Target: volume per atom of AlBN2 (P-4m2) equal to 8.06 Å³ ± 0.02 Å³, varying the biaxial strain in the (001) plane. Method: LDA, run in SIESTA 5.4.2. The set of permitted settings is restricted to 0, +1.5, +3 and +4.5 %.

At +3 % the calculation yields 8.21 Å³. Present result: too high. Relevant relation: stretching a crystal usually gives it more volume. Next setting: +1.5 %. Result at +1.5 %: 8.06 Å³. The tolerance is met, and no further runs are needed. The search took two runs.